Searching films that contain palladium for a given net spin moment per atom

One candidate at a time, PBE calculations in VASP 6.6.1 give the net spin moment per atom of 11 films that contain palladium until one reaches 0.85 μB, within 0.07 μB.

For each candidate, earlier calculations have already given the density of states near the Fermi level:

| candidate | crystal structure | film | DOS within 0.2 eV of the Fermi level (states/eV per atom) |
|---|---|---|---|
| MnZnPd4(010) | P2_1/m | 8.3 Å | 0.36 |
| CoPd(11-20) | R-3m | 5.4 Å | 1.28 |
| CoPdPt2(100) | – | 9 Å, Co at the surface | 1.52 |
| Fe3Pd(010) | Cmmm | 4.2 Å | 0.89 |
| Fe3Co2Pd(100) | Cmmm | 8.0 Å | 0.92 |
| Fe6CoPd(010) | – | 8 Å, Pd at the surface | 0.93 |
| MnAlNiPd(110) | P4mm | 4.2 Å | 0.56 |
| Fe3CoPd(0001) | – | 8 Å, Pd at the surface | 1.00 |
| NiPd(10-11) | R-3m | 9.3 Å | 1.66 |
| Ni2PdPt(100) | – | 9 Å, Pd at the surface | 1.53 |
| CoNi2Pd(010) | C2/m | 5.2 Å | 1.48 |

The choice rests on earlier results for films that contain palladium. There, the net spin moment per atom is mostly smaller where the density of states near the Fermi level is higher. A first run on Fe6CoPd(010) returns a net spin moment per atom of 2.24 μB. Above target, so NiPd(10-11) is chosen for its higher density of states near the Fermi level of 1.66 states/eV per atom. It yields 0.51 μB. A straight line through the last two results puts the target at a density of states near the Fermi level of about 1.52 states/eV per atom. Closest among those left is CoPdPt2(100) (1.52 states/eV per atom), which gives 0.82 μB. That matches 0.85 μB within the tolerance, so this is the crystal.